Among 14 crystals of four elements, find one with a minimum direct gap of 3.7 eV to within 0.1 eV. Each candidate needs its own LDA calculation in SIESTA. For each candidate we already have the mean atomic mass:

```
candidate    structure  mean atomic mass (u)
ScAl2GaN4          R3m                 28.08
Sr2NbInO6        Fm-3m                 47.90
B3AsPN            P3m1                 25.39
Al3Ga3As5N        Pmm2                 56.56
YSc2InN4          P2/m                 43.71
Pb4Bi2Te2S5       R-3m                127.87
ScAlIn2O6           R3                 39.76
YScIn2N4           R3m                 52.44
Mg2GaAgSe4      Pmn2_1                 67.76
AlGa2AsP2         P3m1                 50.55
BaSc2B2O7          R32                 30.07
MgZnSi2O6           Cm                 24.18
InBSbP            P3m1                 69.59
ZrHfSe2S2           Pm                 81.96
```

Earlier results for crystals of four elements show a pattern. Those with a higher mean atomic mass mostly have a smaller minimum direct gap. This guides our choice.

We begin with ScAl2GaN4. It gives 2.3 eV.

This is below the target. Next comes MgZnSi2O6, whose mean atomic mass is lower: 24.18 u. It gives 3.8 eV.

This crystal meets the target of 3.7 eV. The search is complete.